Target for NbWO4 (Cmmm): a volume per atom of 11.09 Å³, within 0.03 Å³. I change the biaxial strain in the (001) plane and calculate each setting with PET-MAD-S 1.6 in UPET 0.3.1. Runs are possible at -2.4, -1.2, 0, +1.2 and +2.4 % and at no other setting.

I started at +2.4 % and got 11.75 Å³. So far the result is too high. I know that stretching a crystal usually gives it more volume, so the next setting to try was 0 %. It gave 11.36 Å³. A straight line through the last two runs reaches the target at about -1.7 %. The nearest setting available is -1.2 %, which gives 11.20 Å³. By a straight line through the last two results, the target lies at about -2.0 %. I ran the nearest setting, -2.4 %, and got 11.09 Å³. Close enough to 11.09 Å³. Search done.

I list every run so far below, in the order in which it was made.

| strain (%) | volume per atom (Å³) |
|---|---|
| 2.4 | 11.75 |
| 0 | 11.36 |
| -1.2 | 11.20 |
| -2.4 | 11.09 |